At what strain along [11-20] under uniaxial stress does the volume per atom of ScGa2N3 (P6_3mc) come to 12.76 Å³, within 0.01 Å³? To answer this, we ran calculations with PBE in the unnamed code at a sequence of settings. Only the settings 0, +0.8, +1.6 and +2.4 % were available for runs, and no values between them have been computed.

We began at 0 % and obtained 12.71 Å³. Since stretching a crystal usually gives it more volume, and the value found so far was too low, the search shifted to +0.8 %, where the result was 12.76 Å³. The target of 12.76 Å³ is therefore met at +0.8 %, where the value is 12.76 Å³, and two runs were needed to get there.